# The pressure at which Ba2N (R-3m) reaches a target lattice parameter c

This section describes how I searched for the pressure at which the lattice parameter c of Ba2N (R-3m) equals 21.771 Å within 0.050 Å, with calculations at the PBE level in VASP 6.6.1. Only 0, 0.5, 1 and 2 GPa can be used as settings.

At 0 GPa, the first calculation yields 22.735 Å. At this point the result was too high. It is known that pressure usually shortens the lattice parameters, so the next run used 1 GPa and gave 22.205 Å.

Drawing a straight line through the two most recent results puts the target at roughly 1.82 GPa. The nearest setting I can use is 2 GPa. It gives 21.782 Å. That is close enough to the target of 21.771 Å, and no further runs were needed.